Sought: the thickness of a film with (100) faces at which HfCo2Si2 (I4/mmm) has a mean nearest-neighbour distance of 2.320 Å, within 0.002 Å. Calculations with PET-MAD-S 1.6 in UPET. Runs are possible only at 3.7, 5.6, 7.5 and 9.3 Å.

Run 1 at 5.6 Å: 2.314 Å.

Too low. One run does not show which way to go, so a second run at 7.5 Å: 2.321 Å.

The search is complete after two runs, as this result lies within tolerance.